At which biaxial strain in the (001) plane does the minimum direct gap of ZrHfO4 (Cmmm) reach 3.50 eV, within 0.01 eV? Calculations with PBE in FLEUR answer this. Only the settings 0, +0.5, +1 and +1.5 % are available for calculation.

The first run, at 0 %, gives 3.60 eV.

The search starts at an extreme setting, and the value there is too high. That leaves only one direction to go. Setting +1 % comes next and yields 3.53 eV.

A linear estimate places the target around +1.43 %. We take the nearest setting, +1.5 %, and obtain 3.50 eV.

That is within the tolerance, so the search stops here.